We run CP2K with LDA on ZnS (zinc blende) and change the biaxial strain in the (001) plane until the band gap lands on 1.92 eV, within 0.01 eV. The runs are limited to 0, +0.8, +1.6 and +2.4 %, and nothing in between.

The first run, at 0 %, gives 2.06 eV.
Starting at an end of the range, we get a value that is too high. That leaves one direction to search in. +1.6 % comes next and gives 1.92 eV.
That falls inside the tolerance around the target, and we are done after two runs.